## Dependence of the volume per atom of NiAs (NiAs type) on pressure

At which pressure does NiAs (NiAs type) attain a volume per atom of 13.39 Å³, within 0.03 Å³? The question was addressed by a series of LDA calculations in SIESTA. No settings other than 0, 2, 4 and 8 GPa are accessible in the calculations.

At 0 GPa, the first calculation yielded 13.70 Å³.

As the result is too high and pressure lowers the volume per atom, the search was moved accordingly. With 2 GPa, 13.54 Å³ was obtained.

Joining the last two results by a straight line puts the target at roughly 3.9 GPa. At 4 GPa, the nearest available setting, the result was 13.38 Å³.

This is within the tolerance of the target, and the search was ended after three runs.